At which thickness of a hydrogen-capped film with (11-20) faces does the ionisation energy of SiGe3 (R3m) come to 5.0 eV, within 0.1 eV? Calculations with HSE06@PBE in GPAW 26.7.0 answer the question. We take the crystal structures from relaxations carried out with r2SCAN. A run is possible at 4, 6, 7.9 and 9.9 Å, and at no setting in between or beyond.

A first run at 4 Å returns 5.3 eV. A value that is too high at the outermost setting leaves only one direction open. The search therefore tries 7.9 Å next and obtains 4.8 eV. With the target between the values at 4 Å and 7.9 Å, we try 6 Å next. It gives 5.0 eV. This value falls within the tolerance of the target, so the search ends here after three runs.